Calculations with HSE06@PBE in GPAW determine at which biaxial strain in the (10-10) plane the minimum direct gap of Si2SnC3 (P3m1) reaches 3.13 eV, to within 0.04 eV. Before these calculations, all structures had been relaxed with PBE. No setting other than -1.2, 0, +1.2 and +2.4 % can be run.

A first calculation at 0 % returns 3.42 eV. Above the target, and with one run the way to go is unclear. The run at +2.4 % gives 2.84 eV. The linear estimate from the last two runs is about +1.2 %. The closest setting available is +1.2 %, which gives 3.13 eV. This is within the tolerance, so the search ends.